Suppose we need the density of YSe (rock salt) to be 5.932 g/cm³, within 0.005 g/cm³. Calculations with SCAN in GPAW tell us which pressure achieves this. Calculations are available only at the following settings: 0, 0.5, 1 and 1.5 GPa.

At 1.5 GPa, the first run gives 5.963 g/cm³.

The value so far is too high. Since pressure raises the density, the next setting to try is 1 GPa, which gives 5.930 g/cm³. The result lies within the tolerance of the target value, so no further runs are needed.